Among 14 crystals of three elements, the one with a shear modulus of 144 GPa, within 5 GPa, is sought. The shear modulus is calculated with PET-OMat-S in UPET 0.3.1 for one candidate at a time. For each candidate, the mean nearest-neighbour distance obtained in earlier calculations is shown below.

| candidate | mean nearest-neighbour distance (Å) |
|---|---|
| MnPtSb (P-43m) | 2.688 |
| Li18Si7Ge (P3m1) | 2.531 |
| MnFeCo6 (Fm-3m) | 2.498 |
| PdPtGe (I-4m2) | 2.555 |
| Hf3WO8 (P-4m2) | 2.103 |
| NiAu5Sn6 (R-3) | 2.729 |
| MnFeP (P-62m) | 2.291 |
| Ni3Pt2Ru3 (P4mm) | 2.609 |
| CoNiCu (C2/m) | 2.436 |
| Hf2NiRu (Immm) | 2.756 |
| ZrNb3N4 (Pmm2) | 2.230 |
| Ga4In3Sb7 (R3m) | 2.738 |
| Nb3W3C5 (Cm) | 2.112 |
| LaInN2 (P4/mmm) | 2.488 |

Among crystals of three elements, earlier results show that the shear modulus is mostly lower where the mean nearest-neighbour distance is larger. The candidates are chosen with this in mind.

For MnFeCo6, the first candidate, the calculated shear modulus is 77 GPa.

The last result falls short of the target. A candidate with a smaller mean nearest-neighbour distance is therefore calculated: Nb3W3C5 (2.112 Å), which yields 141 GPa.

This crystal is therefore accepted as the one looked for, and the search is concluded.